The search covers 9 crystals of space group Pm that contain silicon. Target: a mean nearest-neighbour distance of 2.393 Å, within 0.030 Å. Each run is one HSE06 calculation in the unnamed plane-wave code for one candidate. The mean atomic mass is already known for each candidate. The table lists it.

```
candidate     mean atomic mass (u)
HfTi2WSi4                     71.3
HfTi2MoSi4                    60.3
MgMnCu4Si2S8                  40.4
Si2Ge3SnN8                    36.1
HfTi2NiSi4                    55.7
ZrHfTi2Si4                    59.7
Si5SnN8                       26.5
SiGe4SnN8                     39.2
Si3Ge2SnN8                    32.9
```

In crystals of space group Pm that contain silicon, mean atomic mass and mean nearest-neighbour distance mostly rise together: a higher mean atomic mass goes with a larger mean nearest-neighbour distance. Earlier results show this, and we use it here.

1. For SiGe4SnN8, the first candidate, the mean nearest-neighbour distance is 1.817 Å.
2. Since the result is too low, we choose a crystal with a higher mean atomic mass. This is HfTi2MoSi4, at 60.3 u. Its result is 2.480 Å.
3. A straight line through the last two results reaches the target at a mean atomic mass near 57.5 u. The closest candidate still left is HfTi2NiSi4 (55.7 u), which gives 2.401 Å.

This crystal meets the target of 2.393 Å. The search ends after three runs.